The aim here is to find the pressure at which the volume per atom of SiC (P6_3mc) reaches 10.24 Å³, to within 0.02 Å³. This was done with calculations using Vashishta in LAMMPS. For this part of the report, the only settings that could be modelled were 0, 2, 4 and 6 GPa.

Starting at 6 GPa gives a value of 10.04 Å³. It is known that pressure lowers the volume per atom. As the result up to this point was too low, this pointed towards 4 GPa, which gave 10.12 Å³. The last step went the right way but not far enough, so the next run was further on, at 0 GPa. It gives 10.29 Å³. A straight line through the last two runs reaches the target at about 1.2 GPa. The nearest available setting is 2 GPa, which gives 10.21 Å³. No setting gave a result within the tolerance. The target of 10.24 Å³ lies between the results for 0 GPa and 2 GPa, which are neighbouring settings, but neither is close enough. The nearer of the two is 2 GPa, with 10.21 Å³, and a straight line between the two results reaches the target at about 1.2 GPa.